### Searching crystals that contain titanium for a target density of states near the Fermi level

This part of the data set looks for a crystal among 16 crystals that contain titanium whose density of states near the Fermi level is 0.17 states/eV per atom, to within 0.03 states/eV per atom. Candidates are calculated one after the other with PBEsol in Quantum ESPRESSO.

Values of the volume per atom for all candidates, taken from earlier calculations, appear in the following table.

```
candidate   structure  volume per atom (Å³)
TiSn2          I4/mcm                  21.5
TiTa3C4         Pm-3m                  10.7
TiAlN2         P4/nmm                   8.8
TiNbN2            R3m                  12.4
TiTaGe2          Pmmm                  15.8
ScTiO3            R3c                  10.8
TiNb2Ru3       P4/mmm                  15.0
TiIrSi4          R-3m                  15.5
TiRu6Mo         P-6m2                  13.8
Ti3CdC          Pm-3m                  14.7
HfTiN          Pmn2_1                  13.6
Ti2TaMoSi4       Pmm2                  14.7
TiNbS4           Cmmm                  19.4
Zr2Ti2MoC5        R3m                  11.0
TiTa2NbC4          Cm                  10.7
TiTa2Si6         C222                  14.1
```

For crystals that contain titanium, earlier results show that the volume per atom and the density of states near the Fermi level mostly rise together, with a larger volume per atom usually meaning a higher density of states near the Fermi level. This pattern guided which candidates were tried.

Calculating TiTa2Si6 first yields a density of states near the Fermi level of 0.24 states/eV per atom. The result is too high. A crystal with a smaller volume per atom is chosen next, namely HfTiN, with 13.6 Å³, and the calculation gives 0.45 states/eV per atom. Contrary to the rule of thumb, HfTiN took the value further from the target. The volume per atom evidently does not decide the outcome by itself, and the search goes on. To bring the value down, the search turns to TiTa2NbC4, which has a smaller volume per atom of 10.7 Å³. Its result is 0.31 states/eV per atom. That result is too high, so the next candidate is a crystal with a smaller volume per atom: TiAlN2, whose volume per atom is 8.8 Å³. It gives 0.19 states/eV per atom. With this the search ended, since this crystal meets the target of 0.17 states/eV per atom, after four runs in total.